Exercise: the biaxial strain in the (10-10) plane that gives Ti4ZnGeC2 (P-6m2) a chosen volume per atom

The volume per atom of Ti4ZnGeC2 (P-6m2) is to reach 13.187 Å³, within 0.030 Å³, by a suitable choice of biaxial strain in the (10-10) plane. Calculations with PET-MAD-S 1.6 in UPET find it. The search is restricted to -1, 0, +1 and +2 %, since no other settings can be run.

The first run, at 0 %, gives 13.383 Å³. The value is too high. We know that stretching a crystal usually gives it more volume, so -1 % is the setting to try, and it yields 13.203 Å³. Close enough to 13.187 Å³, within the tolerance. Done.